This section describes a search among 13 crystals of space group Im-3m that contain cobalt for a net spin moment per atom of 2.264 μB (tolerance 0.090 μB). Candidates were calculated sequentially with PBEsol in VASP.

The table below gives the mean nearest-neighbour distance of each candidate, taken from earlier calculations.

```
candidate  mean nearest-neighbour distance (Å)
Co7Ru                                    2.433
Fe5Co3                                   2.427
Fe7Co                                    2.421
CoW7                                     2.701
Ti4Fe3Co                                 2.527
Fe4Co3Pt                                 2.479
Ti3AlCo4                                 2.519
Ga4CoIr3                                 2.588
CoRu7                                    2.592
Ti3Co5                                   2.486
Fe4Co3Ni                                 2.423
Al5Co3                                   2.511
Co4SiGe3                                 2.469
```

For crystals of space group Im-3m that contain cobalt, earlier calculations indicate that the net spin moment per atom is mostly smaller where the mean nearest-neighbour distance is larger. This relation informed the order in which candidates were examined.

1. We began with Al5Co3, obtaining a net spin moment per atom of 0.071 μB.
2. This is too low, so a crystal with a smaller mean nearest-neighbour distance was chosen next: Fe7Co, with a mean nearest-neighbour distance of 2.421 Å. It gives 2.229 μB.

The search thus ends with this crystal, whose value agrees with the target of 2.264 μB within the tolerance.